# Search among crystals that contain copper for a wanted bulk modulus

Calculations with PBEsol in VASP 6.6.1 were run one candidate at a time to find which of 12 crystals that contain copper had a bulk modulus of 110 GPa, within 5 GPa.

For each candidate, the volume per atom was available from previous calculations. These values are listed here.

```
candidate      structure  volume per atom (Å³)
Cu2SnSb            P-6m2                 18.65
ZrCu2Si2          I4/mmm                 14.07
CuAg                P3m1                 14.20
Ta2AlCu             Pmmm                 15.48
ScAlCuAgS4           I-4                 20.39
LiAlCu2          Heusler                 12.32
AlCuIr      half-Heusler                 14.91
CuAgCl2           P4/mmm                 18.20
Ta2AlCu           P4/mmm                 15.47
Ti2CuRu           P4/mmm                 14.04
Sc4Cu3Ru           Im-3m                 16.36
BaCu2Se2          I4/mmm                 20.61
```

We used a trend seen in earlier results for crystals that contain copper: a larger volume per atom mostly went with a lower bulk modulus. The search began with Ta2AlCu (P4/mmm). Its bulk modulus was calculated as 179 GPa. Because the last result was too high, ScAlCuAgS4, with a larger volume per atom of 20.39 Å³, was calculated next and gave 78 GPa. The last two results, joined by a straight line, suggested a volume per atom of about 18.83 Å³. The next run was therefore for Cu2SnSb, at 18.65 Å³, and gave 93 GPa. From the last two results, a linear estimate pointed to a volume per atom of about 16.68 Å³. Among the remaining candidates, Sc4Cu3Ru was closest, with 16.36 Å³, and its result was 112 GPa. With this result close enough to 110 GPa, the search among the crystals was complete.